Calculations with PBE in Quantum ESPRESSO 7.5 determine the work function of 12 films that contain titanium, one at a time, until one comes to 4.65 eV, within 0.04 eV. Earlier calculations provide the mean nearest-neighbour distance of all candidates. They are listed here.

```
candidate          crystal structure                    film  mean nearest-neighbour distance (Å)
TiAl2Cu(100)                    Imm2                   6.8 Å                                 2.62
ZrTi5N6(010)                    C2/m                  13.7 Å                                 2.07
TiAl2CoNi2(11-20)               P3m1                   6.2 Å                                 2.45
Ti2C(001)                      Fd-3m                   4.3 Å                                 2.09
Ti2Ag(110)                    I4/mmm                  10.4 Å                                 2.78
Ti2FeS4(001)                    C2/m                   5.3 Å                                 2.39
TiSi2(010)                      Fddd                   6.2 Å                                 2.52
ZrTiSi2(100)                  Pmn2_1                   5.6 Å                                 2.50
TiTa(0001)                         –  9 Å, Ta at the surface                                 2.87
TiRu(110)                          –  9 Å, Ti at the surface                                 2.60
TiMo2(010)                      Fmmm                   6.9 Å                                 2.69
TiSiGe(110)                     F222                   4.3 Å                                 2.52
```

The choice among films that contain titanium is guided by earlier results. Within films that contain titanium, a larger mean nearest-neighbour distance mostly comes with a larger work function.

TiRu(110) comes first and gives a work function of 4.55 eV.

The result falls short of the target. TiMo2(010), whose mean nearest-neighbour distance is larger at 2.69 Å, follows and gives 4.65 eV.

The search ends with this crystal, which meets the target of 4.65 eV after two runs.